## Searching crystals of space group P3m1 for a target elastic constant C33

Target: an elastic constant C33 of 78.8 GPa ± 10.0 GPa, among 14 crystals of space group P3m1. Each elastic constant C33 is calculated individually with PBEsol in CP2K.

The mean nearest-neighbour distance of each candidate is known from earlier calculations:

```
candidate  mean nearest-neighbour distance (Å)
Si5Sn                                   2.3944
CdGeBiN                                 2.2043
Si5Ge                                   2.3677
AlWN2                                   1.8969
HfCdN2                                  2.1658
Hg4TeSe2S                               2.6544
Pb4TeSeS2                               2.9292
YInN2                                   2.1999
SrAlGeH                                 2.1397
Pb2SbBr                                 3.1204
GaIn2AsP2                               2.4842
ZnSnN2                                  2.0589
Pb2SbI                                  3.1846
Pb2SbCl                                 3.0623
```

In earlier results for crystals of space group P3m1, the elastic constant C33 is mostly lower where the mean nearest-neighbour distance is larger. The search relies on this within these crystals.

Starting with YInN2, we obtain an elastic constant C33 of 103.8 GPa. Since the value is too high, we choose CdGeBiN, whose mean nearest-neighbour distance is larger at 2.2043 Å. The result is 83.8 GPa. With this result, the sought crystal is found and the search is complete.